Matching a required uniaxial stress of VWCN (P3m1) through the strain along [1-100] under uniaxial stress

Using r2SCAN in VASP, we searched for the strain along [1-100] under uniaxial stress at which the uniaxial stress of VWCN (P3m1) came to 6.1 GPa, within 0.7 GPa. We were able to run the calculations at -1.6, -0.8, +0.8 and +1.6 % and at no other settings.

The first setting tried was −0.8 %, and the result was −3.4 GPa. At this point the value was too low. From physics, more stretching needs more tensile stress. Following this, +0.8 % was run next and gave 3.2 GPa.

A straight line through the last two runs reached the target at about +1.50 %. The nearest available setting was +1.6 %, which gave 6.1 GPa. This met the target of 6.1 GPa within the tolerance, so the search was complete.

The table below gives every run that was made, in the order in which it was done.

| strain (%) | uniaxial stress (GPa) |
|---|---|
| −0.8 | −3.4 |
| 0.8 | 3.2 |
| 1.6 | 6.1 |